**A wanted formation energy sought among crystals of space group I4mm**

Among 13 crystals of space group I4mm, one with a formation energy of -0.583 eV/atom, within 0.100 eV/atom, is sought. The formation energy is calculated for one candidate after another with PBEsol in VASP 6.6.1.

The mean atomic mass of each candidate is already known and is listed below.

| candidate | mean atomic mass (u) |
|---|---|
| Ti2CrC2N | 31.0 |
| Sc3Al3InN7 | 30.6 |
| KNaMnF4 | 27.6 |
| ReW3O12 | 58.1 |
| CoRhRu | 87.6 |
| Ca4SbAs | 59.5 |
| Sr3TiMoO7 | 43.2 |
| BaSrTi2O6 | 41.7 |
| HfRuMoN3 | 69.6 |
| Fe2Co2Ni | 57.6 |
| Zr3HfSi4S4 | 57.7 |
| Zr4Ag4Si3Ge5 | 77.7 |
| TaSiGe | 93.9 |

For crystals of space group I4mm, a higher mean atomic mass has mostly been found together with a higher formation energy. The next candidate is chosen on this basis.

The search starts with Zr4Ag4Si3Ge5, giving -0.456 eV/atom.

The value lies above the target. The next candidate, Ca4SbAs, has a lower mean atomic mass (59.5 u) and yields -0.924 eV/atom.

The last two results, joined by a straight line, suggest a mean atomic mass of about 72.8 u. Among those left, HfRuMoN3 (69.6 u) is closest, and it gives -0.589 eV/atom.

With this result, the search is concluded. This crystal meets the target.